Which of 11 crystals that contain chlorine has an effective electron mass of 0.43 mₑ, within 0.01 mₑ? We calculate the effective electron mass one candidate at a time with r2SCAN in VASP. For each candidate, the minimum direct gap from earlier calculations is listed here.

| candidate | structure | minimum direct gap (eV) |
|---|---|---|
| Au5Cl4F | I4/mmm | 1.566 |
| KPb2PCl2 | P-6m2 | 0.808 |
| KBe2BCl2O3 | R32 | 6.403 |
| Mg2Ge2N3Cl3 | R3 | 2.234 |
| Ca3BiCl3 | Pm-3m | 2.162 |
| SrCaPCl | P4/mmm | 0.434 |
| Na4Br3Cl | Pm-3m | 5.220 |
| Rb2Au2I5Cl | Cm | 0.793 |
| LiCl | wurtzite | 6.768 |
| Na2SnCl6 | Fm-3m | 2.892 |
| CsKNaYCl6 | F-43m | 5.673 |

Earlier results for crystals that contain chlorine show that those with a larger minimum direct gap mostly have a larger effective electron mass. We use this to guide the choice.

We start with Ca3BiCl3. Its effective electron mass comes out as 0.47 mₑ. The last value is too high. A smaller minimum direct gap points to Au5Cl4F, at 1.566 eV, which gives 0.44 mₑ. The result is close enough to 0.43 mₑ, so we have found the crystal we were after.